### Search over the biaxial strain in the (001) plane for a desired strain normal to the plane of Cs2SnPbCl6 (P4/mmm)

The target is a strain normal to the plane of -0.314 % for Cs2SnPbCl6 (P4/mmm), to within 0.060 %. Runs with PBEsol in VASP at different values of the biaxial strain in the (001) plane are used to locate it. Only the settings -2, -1, +1 and +2 % were available for the runs.

The initial setting is -2 %, and it gives 0.623 %. Because a crystal that is stretched in a plane usually gets thinner across it, a result that is too high tells us which side of the range to try next. We therefore choose +1 % and obtain -0.289 %. The result is close enough to the target of -0.314 %, and the search stops after two runs.